## Matching a wanted volume per atom within crystals that contain phosphorus

We search 10 crystals that contain phosphorus for a volume per atom of 18.8 Å³, within 0.4 Å³, calculating one candidate at a time with PBE+D3(BJ) in VASP 6.6.1. Below, the mean atomic mass is listed for each candidate. These values are already known.

| candidate | structure | mean atomic mass (u) |
|---|---|---|
| BiP | WC type | 119.98 |
| CuPS2 | Pnma | 39.66 |
| Al2SbPO8 | P222 | 27.89 |
| In2PCl | R3m | 74.02 |
| TaPF8 | Cmmm | 36.39 |
| AuSbPCl | P3m1 | 96.29 |
| HgPSe3 | C2/m | 93.70 |
| CdGeAs4P2 | P-6m2 | 68.33 |
| TaFeP2Cl2 | P-6m2 | 61.61 |
| AlAuPBr | R3m | 83.71 |

Earlier results for crystals that contain phosphorus show that those with a higher mean atomic mass mostly have a larger volume per atom. This guides the choice among the candidates.

The calculation for Al2SbPO8, the first candidate, gives 15.0 Å³.

The result is below the target. We turn to CuPS2, whose mean atomic mass is higher at 39.66 u, and obtain 17.5 Å³.

To raise the result, we choose CdGeAs4P2, whose mean atomic mass of 68.33 u is higher. The calculation gives 18.7 Å³.

This crystal is therefore the one sought, and the search ends after three runs.